**Searching crystals that contain sulfur for a target shear modulus**

Which of 15 crystals that contain sulfur has a shear modulus of 25.3 GPa, within 1.0 GPa? The shear modulus is calculated for one candidate at a time with PET-OMat-S in UPET 0.3.1. For each candidate, the volume per atom is already known from previous calculations and is listed below.

```
candidate,structure,volume per atom (Å³)
TiCdCu2S4,I-42m,20.49
ZnGaCuS3,Cm,19.51
Cd3SeS2,Imm2,27.34
Mn2TeS,P3m1,26.64
Na2LiBi3S6,C2/m,23.59
Mg4TeSe2S,Pm,27.58
CdSnSeS,R-3m,24.41
Zn3CdHgS5,R3m,22.63
Hg8Te3SeS4,P3m1,31.13
Be3HgTe2S2,P3m1,21.50
MgCdHgS3,P3m1,25.36
ScNi6C2S2,Pm,13.44
Zn5TeSeS3,R3m,22.63
Mg2ZrSnS6,R3,21.59
Se3S,Im-3m,21.31
```

The choice of candidates is guided by earlier results for crystals that contain sulfur: there, a larger volume per atom mostly comes with a lower shear modulus.

For the first candidate, ZnGaCuS3, the calculation gives 34.4 GPa. The last result exceeds the target, so Na2LiBi3S6 is calculated next, with a larger volume per atom of 23.59 Å³. It gives 22.9 GPa. The last result falls short of the target, so Zn3CdHgS5 is calculated next, with a smaller volume per atom of 22.63 Å³. It gives 24.6 GPa. The search is complete after three runs, because this crystal matches the target within the tolerance.